To find the biaxial strain in the (001) plane for which the volume per atom of Sc5InN6 (P2/m) equals 11.889 Å³ within 0.020 Å³, we run a series of r2SCAN calculations in the unnamed code. The calculations are limited to a fixed set of settings, namely 0, +0.8, +1.6 and +2.4 %.

At 0 %, the starting point, the result is 11.590 Å³. So far the value is too low. Since stretching a crystal usually gives it more volume, the next run moves to the side that this points to, with +0.8 %, and gives 11.735 Å³. From a linear estimate based on the last two runs, the target lies at about +1.65 %. Running at +1.6 %, the nearest available setting, yields 11.880 Å³. That does it. The run at +1.6 % gives 11.880 Å³, which meets the target after three runs.

The runs discussed so far are gathered below, listed in the sequence in which they were done.

| strain (%) | volume per atom (Å³) |
|---|---|
| 0 | 11.590 |
| 0.8 | 11.735 |
| 1.6 | 11.880 |